### Selecting from crystals of four elements by effective electron mass

Which of 10 crystals of four elements reaches an effective electron mass of 0.404 mₑ, within 0.020 mₑ? Each candidate is calculated in turn with WC in GPAW. Before these calculations, the structures were relaxed with PBEsol.

Earlier calculations give the band gap of each candidate, as listed in the table below.

```
candidate   structure  band gap (eV)
Zr2GeSnO8        P2/m           1.74
Ca2HfPbO6        I4/m           2.34
ZrHfSiO6           P1           4.90
Al2GaP2N        I-4m2           0.39
SiGeSnN4           Cm           1.09
Zn3Cd3SeS5       P3m1           1.11
Ca2TiSnO6        P4mm           2.09
Ba2SrSO6        Fm-3m           3.66
VPb2BiO6         Amm2           1.23
Pb3TeSeS         P3m1           0.38
```

Since earlier results for crystals of four elements mostly pair a larger band gap with a larger effective electron mass, the search is steered accordingly.

1. For Ba2SrSO6, the first candidate, the effective electron mass comes out as 0.502 mₑ.
2. Since the result is too high, Ca2HfPbO6 is taken next, with its smaller band gap of 2.34 eV. It gives 0.418 mₑ.

This is the crystal in question, and no further candidates need be examined.